At which biaxial strain in the (0001) plane does Co2Cu (CdI2 type) attain a mean nearest-neighbour distance of 2.4240 Å, to within 0.0020 Å? This was determined from PBEsol calculations performed with VASP 6.6.1. Calculations are available only at the following settings: -1.5, 0, +1.5 and +3 %.

The first setting, 0 %, gives a value of 2.4119 Å. Because stretching a crystal usually moves its atoms apart, a value that is too low indicates on which side the target lies. The next run was therefore made at +1.5 % and yielded 2.4237 Å. The result is within the tolerance, so no further runs were required.